## Biaxial strain in the (100) plane as a control on the in-plane stress of SrTiSnPbO6 (I-4)

This search targets an in-plane stress of 2.4 GPa, within 0.5 GPa, for SrTiSnPbO6 (I-4). The variable is the biaxial strain in the (100) plane, and LDA calculations in VASP supply each value. We restrict the runs to -1.5, -0.75, +0.75 and +1.5 %, and no intermediate settings are computed.

Starting at +1.5 %, we find 4.6 GPa.

The current result is too high, and more stretching needs more tensile stress. The next run therefore uses -0.75 % and yields -2.6 GPa.

The two most recent runs define a straight line that meets the target at about +0.81 %. The run at +0.75 %, the nearest available setting, gives 2.4 GPa.

With this result inside the tolerance, the search concludes.